**W (bcc): choice of share of W replaced by Fe for a target density**

At what share of W replaced by Fe does the density of W (bcc) reach 19.3 g/cm³, within 0.5 g/cm³? Calculations with PBEsol in VASP 6.6.1 answer this. Calculations can be run at 0, 25, 50, 75 and 100 % and at no other settings.

At 50 %, the first result is 15.1 g/cm³. This is too low. One run does not show which way to go, so a second run is made at 100 %. It gives 8.6 g/cm³. The next setting comes from a straight line through the last two runs, which gives about 18 %. The nearest available choice is 25 %. The run there gives 17.3 g/cm³. A linear estimate from the last two runs puts the target near 8 %. The run is made at 0 %, the closest available setting. The result is 19.4 g/cm³. The search ends here, after four runs. The result is within the tolerance.